**Finding the pressure that gives InB5N6 (P-62m) a set minimum direct gap**

The task was to find the pressure that brought the minimum direct gap of InB5N6 (P-62m) to 2.132 eV, within 0.050 eV. Calculations were done with LDA in GPAW 26.7.0. The structures had been relaxed beforehand with r2SCAN+D3(BJ). The available runs covered 0, 2, 4 and 6 GPa and no other settings.

A first run at 0 GPa gave 2.254 eV.
With the first run at one end of the range and its value too high, the remaining settings all lay on one side. We ran 2 GPa next and obtained 2.026 eV.
No available setting reached the target of 2.132 eV within the tolerance. It lay between the results for the neighbouring settings 0 GPa and 2 GPa, of which 2 GPa was closer at 2.026 eV. Drawing a straight line between the two gave about 1.1 GPa.